# Picking one of the crystals that contain iridium by its density of states near the Fermi level

This page tracks a search through 12 crystals that contain iridium for a density of states near the Fermi level of 0.83 states/eV per atom within 0.02 states/eV per atom, with each candidate calculated separately in VASP 6.6.1 at the MS2 level. These calculations start from structures that had already been relaxed with PBE.

The mean atomic mass is already known for every candidate and is listed below.

```
candidate   structure  mean atomic mass (u)
Sr2IrO4        I4/mmm                    62
CdIr3N          Pm-3m                   141
Ni3IrSi4           Pm                    60
HfNiIr2Si4         Pm                    92
ZnIr3N          Pm-3m                   131
IrSO             Cmmm                    80
MnIr3N          Pm-3m                   129
Ta2Ir          I4/mcm                   185
Ni2AuIr          Pmmm                   127
HgIr3N          Pm-3m                   158
Ni2Ir2SiGe       P3m1                   100
CoNiIr2Si4         Pm                    77
```

Among crystals that contain iridium, a higher mean atomic mass has mostly gone together with a higher density of states near the Fermi level in earlier results. We use this to choose the next candidate. The first candidate is ZnIr3N, and its density of states near the Fermi level comes out as 0.77 states/eV per atom. Below target. The next choice is CdIr3N, with a higher mean atomic mass of 141 u. Its result is 0.84 states/eV per atom. With this result the search is complete, as this crystal is the one we set out to find.